**A target density among crystals that contain nitrogen**

Which of 10 crystals that contain nitrogen has a density of 4.6 g/cm³, within 0.2 g/cm³? We calculated the density one candidate at a time with PET-OMat-S in UPET.

We already had the mean atomic mass of each candidate, listed here.

```
candidate    structure  mean atomic mass (u)
Sc3Al3GaBN8         Pm                    26
TiTaVN3           Imm2                    54
Ga2AsN              Pm                    57
CaMnN2        P6_3/mmc                    31
GaIn2BN4          P3m1                    46
TaNb5C2N4           Cm                    60
TiSi2N4          I-42d                    23
InAlN2              Pm                    42
ZrWN2              P-6                    76
AlGa3In2N6          Pm                    46
```

Earlier results for crystals that contain nitrogen show that those with a higher mean atomic mass mostly have a higher density, which guides the choice among these candidates.

1. A first calculation for TiSi2N4 yields a density of 3.5 g/cm³.
2. As this falls short of the target, we moved to CaMnN2, a crystal with a higher mean atomic mass (31 u), which gives 4.7 g/cm³.

This lies within the tolerance around the target of 4.6 g/cm³, so this crystal is the one sought, found after two runs.